The question here is at which pressure the density of InSe (R3m) reaches 8.01 g/cm³, within 0.20 g/cm³. Calculations with r2SCAN+rVV10 in the unnamed code answer it. One thing to be aware of is that the setting cannot be varied freely. Runs are possible at 0, 3, 30 and 50 GPa and at no other values.

The first run, at 0 GPa, gives 5.47 g/cm³.

The current result is too low, and pressure raises the density. Putting those two together, the next setting to try was 3 GPa. It gave 5.93 g/cm³.

This is closer, but still short of the target. So I went on to 50 GPa, which gives 8.91 g/cm³.

If the value changed linearly, the target would be reached near 35.8 GPa. So the next run is at 30 GPa, the nearest setting available, giving 7.92 g/cm³.

This result is within the tolerance, which ends the search.